Calculations with LDA, performed in GPAW, are used to determine the thickness of a hydrogen-capped film with (110) faces at which Si (diamond) attains a minimum direct gap of 1.07 eV, to within 0.06 eV. The set of settings at which calculations were possible is limited to 3.8, 5.8, 7.7 and 9.6 Å.

The search begins at 3.8 Å, where the value obtained is 2.03 eV.

A value that is too high at an extreme setting leaves only one direction open. Accordingly, 5.8 Å was examined next, and it gave 1.37 eV.

Although the previous step brought the value closer to the target, it did not go far enough. The next run is made further on, at 7.7 Å, and yields 1.08 eV.

This value meets the target of 1.07 eV within the tolerance, so no further runs are required.